**Selecting among crystals that contain magnesium by minimum direct gap**

The question is which of 10 crystals that contain magnesium has a minimum direct gap of 0.5 eV, within 0.1 eV. The minimum direct gap is calculated for one candidate at a time, with PBE in FLEUR. The structures used here were not relaxed with the same method. Their relaxation had been done with PBEsol. The table below lists the mean atomic mass of each candidate. These values are already known.

```json
[
  {"candidate": "MgTaNbO6 (P4_2nm)", "mean atomic mass (u)": 43.8},
  {"candidate": "KMgP (P4/nmm)", "mean atomic mass (u)": 31.5},
  {"candidate": "Mg3ZnSe4 (R-3m)", "mean atomic mass (u)": 56.8},
  {"candidate": "MgZnO2 (R-3m)", "mean atomic mass (u)": 30.4},
  {"candidate": "Mg2ZnCdS4 (R-3m)", "mean atomic mass (u)": 44.3},
  {"candidate": "MgZnSe2 (R-3m)", "mean atomic mass (u)": 61.9},
  {"candidate": "MgZnSn2O6 (R3)", "mean atomic mass (u)": 42.3},
  {"candidate": "MgCd5Te3Se3 (P3m1)", "mean atomic mass (u)": 100.5},
  {"candidate": "MgGeO2 (Amm2)", "mean atomic mass (u)": 32.2},
  {"candidate": "MgZn2S3 (P3m1)", "mean atomic mass (u)": 41.9}
]
```

Within crystals that contain magnesium, crystals with a higher mean atomic mass mostly show a smaller minimum direct gap. This comes from earlier results. It guides which candidate we try.

First, KMgP is calculated. Its minimum direct gap is 1.9 eV.

The value is too high. We therefore choose a crystal with a higher mean atomic mass. That crystal is Mg3ZnSe4, with 56.8 u. It gives 1.3 eV.

This result is too high. A crystal with a higher mean atomic mass is tried next. That is MgZnSe2, with a mean atomic mass of 61.9 u. It gives 0.7 eV.

Since the result is too high, the next candidate has a higher mean atomic mass. It is MgCd5Te3Se3, whose mean atomic mass is 100.5 u. The calculation gives 0.5 eV.

MgCd5Te3Se3 meets the target. Its value is 0.5 eV.